This exercise finds the strain along [111] under uniaxial stress giving Ge (diamond) a density of 5.264 g/cm³, within 0.006 g/cm³. All runs are PBEsol calculations in Quantum ESPRESSO 7.5. The calculations can be set up for the following settings and no others: -1.6, -0.8, 0, +0.8 and +1.6 %.

Starting at 0 % gives 5.289 g/cm³. The value so far is too high. Since stretching a crystal usually lowers its density, the next run uses +0.8 %. It gives 5.260 g/cm³. The result lies within the tolerance, and the target of 5.264 g/cm³ is met after two runs. Between the runs, the value of 5.264 g/cm³ itself is reached at roughly +0.690 %.